Which biaxial strain in the (0001) plane brings the in-plane stress of MgCdTe2 (P3m1) to 0.982 GPa, within 0.100 GPa? Calculations with PBEsol in VASP can answer this. Please keep in mind that only -1.6, -0.8, +0.8 and +1.6 % can be computed. Intermediate settings are not accessible.

At -0.8 %, the calculation gives -0.540 GPa. At this point the result is too low. It is known that more stretching needs more tensile stress, so the search moves to +1.6 %. This gives 1.028 GPa. The search ends here, with 1.028 GPa at +1.6 %, after two runs. By interpolating the calculated results, the setting for exactly 0.982 GPa comes out at approximately +1.530 %.